Question: which of 11 crystals that contain magnesium has a Young's modulus of 42 GPa, within 3 GPa? We calculate the Young's modulus one candidate at a time, using MACE-MPA-0 in MACE. Earlier calculations cover the volume per atom of each candidate. The values are collected in this table.

| candidate | structure | volume per atom (Å³) |
|---|---|---|
| Mg3Cd2Te2Se3 | R3m | 31.1 |
| MgSc | CsCl type | 23.2 |
| MgCdO2 | Pm | 14.5 |
| MgZnCdSnO4 | Pmmm | 12.8 |
| MgZn2O3 | P6_3mc | 12.3 |
| Mg4Se3S | Pm-3m | 20.1 |
| MgZn3Hg2Se6 | P1 | 26.5 |
| Mg4Te2SeS | R3m | 29.7 |
| Mg2Zn2TeSe2S | P-42_1m | 25.9 |
| Mg3Cd2O5 | Immm | 11.3 |
| LiMgH2 | P4/mmm | 11.7 |

We pick candidates using earlier results for crystals that contain magnesium. In that group, a larger volume per atom mostly means a lower Young's modulus.

1. First up is LiMgH2, with a Young's modulus of 57 GPa.
2. Since the value is too high, we look for a larger volume per atom. MgCdO2 has 14.5 Å³. It gives 80 GPa.
3. Against expectation, MgCdO2 lands further from the target. Other factors besides the volume per atom play a role. Since the value is too high, we look for a larger volume per atom. MgSc has 23.2 Å³. It gives 75 GPa.
4. This is too high. So we pick a crystal with a larger volume per atom: Mg4Te2SeS, at 29.7 Å³. It gives 42 GPa.

This crystal meets the target of 42 GPa within the tolerance. We stop here, after four runs.